My question here is which of 10 films that contain gallium reaches a work function of 4.517 eV, with a tolerance of 0.050 eV. I answered it by calculating candidates one after another with PBE in GPAW 26.7.0.

The following table summarises the mean nearest-neighbour distance of each candidate, taken from calculations carried out earlier.

```
candidate         crystal structure                    film  mean nearest-neighbour distance (Å)
LiYGa4(11-20)                 P-6m2                   4.4 Å                                 2.73
CaGa2GeTe(11-20)             P6_3mc                   6.4 Å                                 2.67
GaBAs2(11-20)                  P3m1                   5.6 Å                                 2.18
LiHfGa(11-20)                 P-6m2                   4.4 Å                                 2.91
GaRu3(0001)                P6_3/mmc                   4.4 Å                                 2.59
GaIn2Sb2As(010)                Imm2                  13.5 Å                                 2.66
MnGaFePt(110)                 F-43m                   6.3 Å                                 2.56
CaGa2(11-20)                 P6/mmm                   8.6 Å                                 2.80
Ga3Co(100)                 P4_2/mnm                  15.7 Å                                 2.38
Na3Ga2Hg(001)                     –  8 Å, Ga at the surface                                 2.95
```

To choose among the candidates, I rely on a trend seen in earlier results for films that contain gallium: where the mean nearest-neighbour distance is larger, the work function is mostly smaller.

For LiYGa4(11-20), the first candidate, I obtain 4.026 eV. This is too low, so I turned to a crystal with a smaller mean nearest-neighbour distance: GaRu3(0001), whose mean nearest-neighbour distance is 2.59 Å. It gives 4.793 eV. A linear estimate from the last two results places the target near a mean nearest-neighbour distance of 2.64 Å. The closest remaining candidate is GaIn2Sb2As(010) (2.66 Å), which gives 4.486 eV. This is the crystal I was looking for, so the search ends here, after three runs.